**Dependence of the minimum direct gap of Ga2AsP (Pmc2_1) on strain along [010] under uniaxial stress**

For Ga2AsP (Pmc2_1), the strain along [010] under uniaxial stress that gives a minimum direct gap of 0.650 eV within 0.020 eV is determined with PBE, using VASP. The available settings are limited to 0, +1.2, +2.4 and +3.6 %.

The initial calculation is performed at 0 % and yields 0.823 eV. The first run was made at one end of the available settings, and its value was too high. Only settings on one side remain, so +2.4 % was run next. It gave 0.647 eV. This lies within the tolerance of the target, and the search is stopped here.